# Finding the strain along [0001] under uniaxial stress that sets the mean nearest-neighbour distance of HfTaNbC3 (P3m1)

For HfTaNbC3 (P3m1), the strain along [0001] under uniaxial stress is adjusted until the mean nearest-neighbour distance comes to 2.2440 Å, within 0.0004 Å. The mean nearest-neighbour distance is calculated with MACE-MPA-0 in MACE. Runs are available only at -3, -2, -1 and 0 %.

At 0 %, the first run gives 2.2522 Å. The last result was too high. The next setting was chosen on the side indicated by a known effect. That effect is that stretching a crystal usually moves its atoms apart. With -1 %, the value is 2.2494 Å. A straight line through the last two runs reaches the target at about -2.9 %. The nearest available setting is -3 %. It gives 2.2442 Å. No further runs are needed. The tolerance is met.